The target was a shear modulus of 27.67 GPa, within 3.00 GPa, among 14 crystals of three elements. Calculations used MACE-MPA-0 in MACE, one candidate at a time. For reference, the candidates' volumes per atom from earlier calculations were as follows.

| candidate | structure | volume per atom (Å³) |
|---|---|---|
| ErNbO4 | Cmmm | 13.467 |
| Zr5Mn5Si6 | P31m | 16.014 |
| CoPt2Si6 | Immm | 15.236 |
| Co2NiPt | C2/m | 12.390 |
| AlGa4Sb5 | I-4 | 29.816 |
| Ni3IrGe4 | P2_1/m | 14.369 |
| Cu3AgPt | R3m | 14.114 |
| Zr3NiSi4 | Pm | 16.442 |
| Al6Ni5Rh | P4/mmm | 12.275 |
| FeCo7Ni8 | Fmmm | 11.021 |
| TiIrO4 | Cmmm | 11.090 |
| NbAl6Mo | Cmmm | 15.094 |
| TaCo3Ru2 | P3m1 | 13.188 |
| GdCoNi4 | Cmmm | 13.818 |

The search drew on earlier results for crystals of three elements, in which a larger volume per atom mostly coincided with a lower shear modulus.

The search began with Zr3NiSi4, which gave 54.66 GPa. Since the value exceeded the target, AlGa4Sb5 was chosen for its larger volume per atom of 29.816 Å³. Its result was 25.57 GPa. With this result inside the tolerance, the crystal was identified and no further candidates were examined. The search used two runs.